The target is a density of states near the Fermi level of 1.255 states/eV per atom for TiV3Mo8 (P-4m2), with a tolerance of 0.030 states/eV per atom. The setting varied is the share of V replaced by Hf. Each run uses LDA in VASP 6.6.1. These calculations start from structures relaxed with r2SCAN. Calculations are available only at 0, 33.3, 66.7 and 100 %.

The first run is at 66.7 %. It gives 0.773 states/eV per atom.

This is below the target. A second point is needed to see the trend. At 100 % the value is 0.639 states/eV per atom.

The last step went the wrong way. The next run is at 33.3 %, on the other side. It gives 1.040 states/eV per atom.

The direction is right, the step too short. The next setting is 0 %. It yields 1.236 states/eV per atom.

The result matches the target of 1.255 states/eV per atom within the tolerance. No further run is needed.

The table below lists all runs described above, in the order in which they were made.

```
share replaced (%)  DOS within 0.4 eV of the Fermi level (states/eV per atom)
66.7                                                                    0.773
100                                                                     0.639
33.3                                                                    1.040
0                                                                       1.236
```